Here, 8 crystals that contain hafnium are candidates for a Debye temperature of 393.1 K, with a tolerance of 10.0 K. Their Debye temperatures are calculated singly with PBEsol, run in VASP, until one fits.

The table below lists the candidates together with their mean nearest-neighbour distance, as obtained in earlier calculations.

```
candidate,structure,mean nearest-neighbour distance (Å)
YZrHf2,P-6m2,3.13
HfRhP,half-Heusler,2.55
Hf2NiPtSn2,R3m,2.63
Hf3TiC4,Pm-3m,2.27
HfZn3,Fm-3m,2.72
HfCo2Si,P4/mmm,2.46
Hf3CN2,P-3m1,2.26
HfCo2,cubic Laves,2.53
```

For crystals that contain hafnium, earlier work suggests a general tendency: where the mean nearest-neighbour distance is larger, the Debye temperature is mostly lower. The search makes use of this. Beginning with HfRhP, the Debye temperature is found to be 317.9 K. The result falls short of the target, and the search turns to a smaller mean nearest-neighbour distance. The choice is HfCo2Si, at 2.46 Å, which yields 391.9 K. The result identifies this crystal as the one sought, which concludes the search.